Which strain along [010] under uniaxial stress gives Rb3NaH4 (Pmmm) a volume per atom of 23.99 Å³? A deviation of up to 0.02 Å³ is accepted. The volume per atom is calculated with PBE in GPAW 26.7.0. The available settings are -1, -0.5, 0, +0.5 and +1 %. No others can be computed.

The first run, at +0.5 %, gives 24.20 Å³. Current value: too high. Because stretching a crystal usually gives it more volume, we move to 0 %. Result: 24.12 Å³.

A linear estimate from the last two points gives about -0.81 %. We run the closest available setting, -1 %, and get 23.96 Å³. The runs at -1 % and 0 % lie on either side of the target. A run at -0.5 %, between them, gives 24.04 Å³. The search ends without a match. The target, 23.99 Å³, lies between the results for -1 % and -0.5 %, and both miss the tolerance. Closest: -1 %, giving 23.96 Å³. Linear interpolation puts the target near -0.81 %.

The runs, in the order they were carried out, are collected here.

```
strain (%)  volume per atom (Å³)
0.5                        24.20
0                          24.12
-1                         23.96
-0.5                       24.04
```